## Determination of the strain along [001] under uniaxial stress at which SrNb2PbO6 (P4/mmm) attains a target density

The strain along [001] under uniaxial stress at which the density of SrNb2PbO6 (P4/mmm) reaches 7.162 g/cm³, within 0.007 g/cm³, was sought by calculations at the PBE level with VASP. No runs can be carried out except at -2, -1, 0, +1 and +2 %.

A first calculation was made at 0 %, yielding 7.091 g/cm³. So far the result is too low. It is known that stretching a crystal usually lowers its density. Accordingly, -1 % is chosen as the next setting, and 7.125 g/cm³ is obtained. A linear estimate from the two most recent runs gives about -2.1 %. Since -2 % is the nearest available setting, it was used. The result was 7.161 g/cm³. The target of 7.162 g/cm³ is thus met within the tolerance, and the search is ended after three runs.

All runs described above are listed in the table below in the order in which they were performed.

```
strain (%)  density (g/cm³)
0                     7.091
-1                    7.125
-2                    7.161
```